The target is a band gap of 5.01 eV, with a tolerance of 0.20 eV, and the candidates are 12 crystals that contain magnesium. Their band gap is calculated one by one with HSE06@PBE in GPAW. The crystal structures were not relaxed with the method used for the properties but, in a preceding step, with PBE+D3(BJ). Each candidate's mean atomic mass is known from the outset and is listed below.

```
candidate          mean atomic mass (u)
MgCdSnO3 (P4mm)                      51
Mg2CdSn3O6 (P4mm)                    51
MgSn5O6 (P4mm)                       59
MgSn5O6 (Cm)                         59
MgF2 (R-3m)                          21
MgSn5O6 (Pmm2)                       59
MgI2 (R-3m)                          93
Mg2BrCl3 (C2/m)                      39
MgCl2 (fluorite)                     32
Mg2BrCl3 (P3m1)                      39
MgH2O2 (P-3m1)                       12
MgTe (rock salt)                     76
```

The choice was guided by a trend seen in earlier results for crystals that contain magnesium, namely that a higher mean atomic mass mostly comes with a smaller band gap. The first calculation is made for MgSn5O6 (Cm) and gives 1.28 eV. With the result too low, MgCl2 (fluorite) is chosen next for its lower mean atomic mass of 32 u. It gives 4.74 eV. The value falls short of the target, and the search therefore moves to a lower mean atomic mass. For MgF2, with a mean atomic mass of 21 u, the result is 8.94 eV. At this point the search comes to an end without a match. Taken together, the results so far and the rule that guided the search place the wanted crystal at a mean atomic mass between 21 u and 32 u, yet none of the candidates not yet tried falls in that interval. The closest result was that of MgCl2 (fluorite), at 4.74 eV.